**The biaxial strain in the (11-20) plane at which MnBi (NiAs type) reaches a target maximum atomic spin moment**

At which biaxial strain in the (11-20) plane does the maximum atomic spin moment of MnBi (NiAs type) come to 2.969 μB, within 0.010 μB? We determine this with LDA in Elk. Calculations are possible at -2.25, -1.5, -0.75 and 0 % and at no intermediate or further settings.

A first calculation at 0 % gives 3.103 μB. A first result above the target at the outermost setting leaves only one direction open. The search therefore turns to -0.75 % and finds 3.053 μB. From a linear estimate through the last two runs, the target lies at about -2.01 %. The closest setting we can use is -2.25 %, which gives 2.927 μB. A straight line through the last two runs reaches the target at about -1.75 %. The nearest available setting is -1.5 %, and it gives 2.993 μB. No available setting meets the target. The neighbours -2.25 % and -1.5 % bracket 2.969 μB, yet both miss it by more than the tolerance. -1.5 % comes closest, at 2.993 μB, and linear interpolation places the target near -1.77 %.